At what strain along [0001] under uniaxial stress does the transverse strain of NbMoN2 (P-6m2) come to 0.18 %, within 0.04 %? This is settled by calculations with PBE in Quantum ESPRESSO 7.5. Calculations are available only at -1.6, -0.8, +0.8 and +1.6 %.

The initial run at +1.6 % yields -0.37 %. The result is too low, and because a crystal that is stretched in one direction usually shrinks across it, the search moves to -0.8 %, where the value is 0.19 %. The search thus ends after two runs, the target of 0.18 % being met within the tolerance. An interpolation between the runs places exactly 0.18 % at about -0.757 %.